## Finding the biaxial strain in the (0001) plane that gives GeSn (R3m) the wanted density

The aim here is to find the biaxial strain in the (0001) plane at which the density of GeSn (R3m) reaches 5.113 g/cm³, within 0.010 g/cm³. The calculations use PBE+D3 in CP2K. Calculations were possible only at -1.6, -0.8, 0, +0.8 and +1.6 %.

We start at -0.8 %, which gives 5.306 g/cm³. The value so far is too high. Since stretching a crystal usually lowers its density, the next setting should lie on the side that corrects this, so we try +0.8 %, which gives 5.177 g/cm³. Going by a straight line through the last two runs, the target lies at about +1.59 %. So the next run is at +1.6 %, the nearest possible setting, which gives 5.113 g/cm³. Since the result now agrees with the target within the tolerance, no further runs are needed.

The table below lists all the runs described above, in the order in which they were made.

<table>
<tr><th>strain (%)</th><th>density (g/cm³)</th></tr>
<tr><td>-0.8</td><td>5.306</td></tr>
<tr><td>0.8</td><td>5.177</td></tr>
<tr><td>1.6</td><td>5.113</td></tr>
</table>